**Identification of a crystal with a specified lattice parameter a among crystals with the fluorite structure**

This record covers a search among 10 crystals with the fluorite structure for a lattice parameter a of 4.674 Å within 0.090 Å. The lattice parameter a of each candidate was calculated individually, using PBEsol in VASP.

For all candidates, the mean atomic mass was available beforehand, as listed below.

\begin{tabular}{lr}
\hline
candidate & mean atomic mass (u) \\
\hline
AuSn2 & 145 \\
IrSn2 & 143 \\
ScI2 & 100 \\
CaBr2 & 67 \\
MgF2 & 21 \\
LaH2 & 47 \\
TcO2 & 43 \\
PdSi2 & 54 \\
CuIr2 & 149 \\
ScH2 & 16 \\
\hline
\end{tabular}

Among crystals with the fluorite structure, earlier data showed mean atomic mass and lattice parameter a mostly rising together: a higher mean atomic mass usually meant a larger lattice parameter a. Candidates were picked accordingly.

TcO2 was calculated first. Its lattice parameter a came out at 4.800 Å. With the result too high, the search moved to a lower mean atomic mass: MgF2 (21 u), which gave 4.924 Å. The result for MgF2 moved away from the target, contrary to the rule of thumb, so the mean atomic mass was not all that counted. The search continued. Since the value exceeded the target, ScH2 was chosen for its lower mean atomic mass of 16 u. The result was 4.728 Å. The result met the target of 4.674 Å within the tolerance, so this was the crystal being sought.